Biaxial strain in the (001) plane as a means of setting the density of GaCuSe2 (I-42d)

The question addressed here is what biaxial strain in the (001) plane gives GaCuSe2 (I-42d) a density of 5.59 g/cm³, allowing a deviation of 0.01 g/cm³. It is answered by calculations with r2SCAN in VASP 6.6.1. The setting may take the values -1.2, 0, +1.2 and +2.4 % and no others.

A first calculation at +2.4 % gives a value of 5.43 g/cm³. So far the value is too low. It is known that stretching a crystal usually lowers its density. The search therefore continues with 0 %, and the result is 5.54 g/cm³. A straight line through the last two runs reaches the target at about -1.1 %. The nearest available setting, -1.2 %, gives 5.59 g/cm³. The result is within the tolerance, so no further runs are needed. The search required three runs in total.